At what biaxial strain in the (001) plane does the volume per atom of Y3TaO7 (Cmcm) reach 13.251 Å³, within 0.040 Å³? Calculations with PBE in VASP answer this question. Only the settings -2, -1, 0, +1 and +2 % can be computed.

At 0 %, the calculation yields 13.421 Å³. At this stage the value is too high. Because stretching a crystal usually gives it more volume, the search moves to -2 %. The result is 13.079 Å³.

A linear estimate from the last two runs puts the target near -1.0 %. We run at -1 %, the closest available setting, and obtain 13.248 Å³. With this result the target is met within the tolerance. In total the search took three runs.